### Fermi velocity of CuAu (P4/mmm) as a function of biaxial strain in the (001) plane

Goal: the biaxial strain in the (001) plane where CuAu (P4/mmm)'s Fermi velocity comes to 11.07 ×10⁵ m/s, within 0.02 ×10⁵ m/s. Calculations are done with PBEsol+D3(BJ) in VASP. We can run the calculation at 0, +0.5, +1 and +1.5 % only.

We begin at 0 % and get 10.80 ×10⁵ m/s.

The first run sat at an end of the range. Its value was too low. So only the settings on one side are left. We try +0.5 % next and get 10.93 ×10⁵ m/s.

The last two runs give a straight line. It reaches the target at about +1.04 %. We run at +1 %, the nearest setting, and get 11.08 ×10⁵ m/s.

The value lies within the tolerance, so we stop.